A search of crystals that contain zinc for a specified band gap

Using WC in GPAW 26.7.0, the band gap is calculated for one candidate after another, in order to find which of 15 crystals that contain zinc reaches 1.087 eV within 0.070 eV. All calculations use crystal structures that had previously been relaxed with PBEsol.

The candidates are listed below together with their known mean atomic mass.

```json
[
  {"candidate": "ZnHgSe2 (P6_3mc)", "mean atomic mass (u)": 106},
  {"candidate": "ZnPb2Se3 (P3m1)", "mean atomic mass (u)": 119},
  {"candidate": "MnZnTe2 (Cm)", "mean atomic mass (u)": 94},
  {"candidate": "Zn4S3O (Cm)", "mean atomic mass (u)": 47},
  {"candidate": "ZnHgSeS (R3m)", "mean atomic mass (u)": 94},
  {"candidate": "MgZn2Se2S (I-4m2)", "mean atomic mass (u)": 58},
  {"candidate": "Mg3ZnF8 (Immm)", "mean atomic mass (u)": 24},
  {"candidate": "ZnGeO2 (P4/nmm)", "mean atomic mass (u)": 43},
  {"candidate": "Zn2CdSe2S (I-4m2)", "mean atomic mass (u)": 72},
  {"candidate": "ZnSe2 (Pa-3)", "mean atomic mass (u)": 74},
  {"candidate": "ZnCd2Te2Se (I-4m2)", "mean atomic mass (u)": 104},
  {"candidate": "Zn3HgS4 (Pm)", "mean atomic mass (u)": 66},
  {"candidate": "ZnSiAs2 (I-42d)", "mean atomic mass (u)": 61},
  {"candidate": "MgZn2Se3 (P3m1)", "mean atomic mass (u)": 65},
  {"candidate": "MnZnTe2 (R-3m)", "mean atomic mass (u)": 94}
]
```

The choice is guided by earlier results for crystals that contain zinc: where the mean atomic mass is higher, the band gap mostly takes a smaller value.

The search begins with ZnCd2Te2Se. Its band gap is calculated to be 0.572 eV.

The value is too low. Taking MnZnTe2 (Cm) next, whose mean atomic mass is 94 u and thus lower, gives 0.781 eV.

The last two results, joined by a straight line, point to a mean atomic mass of about 79 u. The nearest candidate left is ZnSe2 (74 u), which gives 0.671 eV.

The value for ZnSe2 departs from the target, contrary to expectation from the mean atomic mass. Other factors evidently play a part. The search proceeds. Since the value is too low, a candidate with a lower mean atomic mass is chosen, namely Zn3HgS4 (66 u). The calculation gives 1.086 eV.

The search is thus complete: this crystal meets the requirement within the tolerance.